Of 9 single layers, the one whose ionisation energy equals 6.42 eV to within 0.09 eV is to be identified. Calculations are done singly, with PBE using CP2K. The band gap of each candidate is known from earlier calculations and is listed below.

| candidate | band gap (eV) |
|---|---|
| Y2Te2Se | 1.0 |
| Zr2HfSe6 | 0.6 |
| ZnCl2 | 4.4 |
| TeO2 | 2.3 |
| ZrHf2TeSe4S | 0.2 |
| CdGeCl6 | 2.4 |
| AlPS4 | 2.0 |
| PtO2 | 1.6 |
| TiW2Se5S | 0.5 |

Among single layers, a larger band gap has in earlier results mostly gone with a higher ionisation energy, and the selection is made accordingly.

The search began with AlPS4. Its ionisation energy came out as 6.06 eV. The result falls short of the target. The next candidate is therefore CdGeCl6, whose band gap is larger at 2.4 eV. Its result was 7.83 eV. Drawing a straight line through the previous two results pointed to a band gap of about 2.1 eV. Among those left, TeO2 (2.3 eV) was closest. Its result was 6.43 eV. The result matches the target of 6.42 eV, so this is the crystal that was looked for. The search took three runs.